Looking among crystals of two elements for one with a given band gap

The search covers 12 crystals of two elements, looking for a band gap of 4.6 eV within 0.2 eV, and each candidate is calculated individually with BLYP in the unnamed code.

From earlier calculations, the volume per atom of each candidate is already known:

| candidate | volume per atom (Å³) |
|---|---|
| LiF (rock salt) | 8.5 |
| BP (zinc blende) | 12.1 |
| Ag2O (Pn-3m) | 19.6 |
| AlN (zinc blende) | 10.8 |
| CdO (rock salt) | 14.1 |
| CaS (rock salt) | 24.2 |
| MgO (rock salt) | 9.8 |
| InAs (zinc blende) | 31.5 |
| SrTe (rock salt) | 39.9 |
| CdTe (zinc blende) | 38.7 |
| Li2S (antifluorite) | 15.9 |
| HgS (zinc blende) | 28.9 |

Among crystals of two elements, earlier results indicate that a larger volume per atom usually goes with a smaller band gap. That trend is used to guide the search. The search begins with CaS, for which the band gap is 2.5 eV. Being too low, this calls for a candidate with a volume per atom that is smaller. CdO, at 14.1 Å³, gives 0.0 eV. For CdO the value went the wrong way despite the rule of thumb, which shows that the volume per atom alone does not decide the outcome. Even so, the search goes on. As the result lies below the target, the search continues with LiF, where the volume per atom is smaller at 8.5 Å³, and obtains 8.9 eV. The last two results, joined by a straight line, suggest a volume per atom of about 11.2 Å³. That makes AlN the next choice, with 10.8 Å³, and it returns 3.7 eV. A straight line through the last two results puts the target at a volume per atom of about 10.4 Å³. Of the remaining candidates, MgO comes closest at 9.8 Å³, and it gives 4.6 eV. This is the crystal we were looking for, so the search stops here.